Which of 10 crystals of space group P-6m2 has a Young's modulus of 59.39 GPa, within 4.00 GPa? We calculate the Young's modulus one candidate at a time with SevenNet-l3i5 in SevenNet.

Here is the mean nearest-neighbour distance of each candidate, as found in earlier calculations.

| candidate | mean nearest-neighbour distance (Å) |
|---|---|
| ZnCr4GeC2 | 2.1353 |
| Ni5CuRu | 2.4905 |
| Y2AlGaO6 | 1.9799 |
| ZnCr4SiC2 | 2.1249 |
| AgAu2Sb | 2.9294 |
| Sr2Cd5Co5 | 2.7026 |
| GaNi6Sn | 2.5275 |
| Sr2Sc2As2C | 2.6682 |
| MgScInC | 2.5071 |
| Cu6PtRh | 2.5990 |

For crystals of space group P-6m2, earlier results suggest a simple guide: a larger mean nearest-neighbour distance usually comes with a lower Young's modulus.

For Cu6PtRh, the first candidate, we obtain 118.56 GPa. That is too high, so the next candidate should have a larger mean nearest-neighbour distance: AgAu2Sb, with 2.9294 Å. It gives 20.74 GPa. Linear estimate from the last two results: a mean nearest-neighbour distance of about 2.7989 Å. The nearest remaining candidate is Sr2Cd5Co5, with 2.7026 Å, and it gives 57.79 GPa. That lies close enough to 59.39 GPa, so this is the crystal the search was meant to find.